The isotopically pure lattice thermal conductivity at 300 K of CaS (rock salt) is to be brought to 30.16 W/(m K), within 0.60 W/(m K), by choosing the pressure. The calculations use UPET 0.3.1 with PET-OMAD-S. Calculations can be done at 0, 1, 2 and 3 GPa and at no other setting.

The search begins at 0 GPa, with a result of 25.91 W/(m K). A value that is too low at the outermost setting leaves a single direction open. The search therefore continues with 1 GPa and obtains 28.76 W/(m K). Moving in the same direction, since the last step did not go far enough, the next run at 2 GPa yields 31.73 W/(m K). No available setting meets the target. The target of 30.16 W/(m K) falls between the results of the neighbours 1 GPa and 2 GPa, neither of which is close enough, and the nearer one is 1 GPa at 28.76 W/(m K). Linear interpolation places the target at about 1.5 GPa.